I want to know at what strain along [1-100] under uniaxial stress the uniaxial stress of Ta3Al3C5 (P6_3/mmc) comes to 3.679 GPa, within 0.400 GPa, and I determine this from PBEsol calculations run in GPAW. For this check, calculations are possible at -1, -0.5, +0.5 and +1 % only, and I cannot add intermediate settings.

My first setting was +0.5 %, which gives 1.819 GPa. It is known that more stretching needs more tensile stress. The value I have is too low, so I stepped to +1 % on the appropriate side and obtained 3.632 GPa. The result is within tolerance of the target, so no further runs are needed. Total: two runs.